Tuning the density of Sb3AsTe3Se3 (Cm) through the pressure

The question is at which pressure the density of Sb3AsTe3Se3 (Cm) reaches 7.16 g/cm³, to within 0.05 g/cm³. Calculations with VASP at the PBE+D3(BJ) level are used to answer it. Calculations are, however, available only at 0, 2, 4 and 6 GPa, so the answer must be drawn from these settings alone.

A first calculation at 0 GPa produces 6.20 g/cm³. Because pressure raises the density, a value that is too low indicates which side of the range to explore. The next run, at 4 GPa, yields 6.89 g/cm³. A linear estimate from the last two points places the target near 5.6 GPa, so the next run is at 6 GPa, the closest setting available. It gives 7.13 g/cm³. As this is within the tolerance of the target, the search is complete, having required three runs in all.